At which biaxial strain in the (001) plane does the volume per atom of ZnCu2SiS4 (Pmn2_1) reach 18.02 Å³, within 0.05 Å³? We answer this with PET-OMat-S calculations in UPET. The settings available for the runs are -3.6, -2.4, -1.2 and 0 %, and no others.

First setting: 0 %. Result: 18.35 Å³.
Our value is too high, and stretching a crystal usually gives it more volume. The search therefore moves to −1.2 %, where we get 18.04 Å³.
The value lies within the tolerance of the target, so no further runs are needed.